Below, the strain along [111] under uniaxial stress is varied for ScAl2 (cubic Laves) until its uniaxial stress lies within 0.2 GPa of 2.3 GPa. The calculations were done in VASP 6.6.1 with PBEsol. Calculations are available only at the following settings: -1.5, -0.75, +0.75 and +1.5 %.

A first calculation at -1.5 % yields -2.6 GPa. Given that the value is too low and that more stretching needs more tensile stress, the appropriate next setting is -0.75 %. It yields -1.3 GPa. From a linear estimate based on the last two runs, the target should lie at about +1.33 %. Running at +1.5 %, the closest available setting, gives 2.3 GPa. With this result the target of 2.3 GPa is met, and the search ends.

The following table gathers the runs discussed above and keeps the order in which they were made.

```
strain (%),uniaxial stress (GPa)
-1.5,-2.6
-0.75,-1.3
1.5,2.3
```